My aim in this section is to find the biaxial strain in the (0001) plane at which Al5As3P2 (R3m) attains a strain normal to the plane of −0.479 %, to within 0.050 %. The calculations were done with PBE, using VASP 6.6.1. Calculations are available only at the following settings: -1, -0.5, +0.5 and +1 %.

At −1 %, the starting point, the result is 0.513 %.

The search has so far produced a value that is too high. As a crystal that is stretched in a plane usually gets thinner across it, the setting to try next is +0.5 %. Its result is −0.239 %.

Drawing a straight line through the two most recent points, I expect the target at about +0.98 %. The nearest setting I can use is +1 %, giving −0.481 %.

This meets the target of −0.479 % within the tolerance, which concludes the search.